The goal is a volume per atom of 13.775 Å³ for BaSrZrTiO6 (Pmmm), within 0.007 Å³. The setting varied is the strain along [010] under uniaxial stress. Calculations use CHGNet 0.3.0 in the chgnet package. Calculations are restricted to the settings -2.4, -1.6, -0.8 and 0 %.

Run one uses 0 %. It yields 13.872 Å³. The value so far is too high. Since stretching a crystal usually gives it more volume, the next setting is taken from the side this points to. That setting is -1.6 %. It gives 13.779 Å³. This value lies within the tolerance. The search is complete after two runs.